Using GPAW 26.7.0 and PBE+D3(BJ), we look for the pressure at which the calculated density of ZrSe2 (CdI2 type) equals 5.899 g/cm³, allowing a deviation of 0.030 g/cm³. Keep in mind that runs are available only at 0, 1.5, 3 and 4.5 GPa, so the answer has to be one of these values.

We begin with a run at 0 GPa, which gives 5.696 g/cm³. Our current result is too low, and we know that pressure raises the density. This tells us which side of the range to search, and the next run, with 1.5 GPa, gives 5.919 g/cm³. That is close enough to the target of 5.899 g/cm³, and the search stops after two runs. For an exact value of 5.899 g/cm³, interpolation between the runs gives a setting of about 1.37 GPa.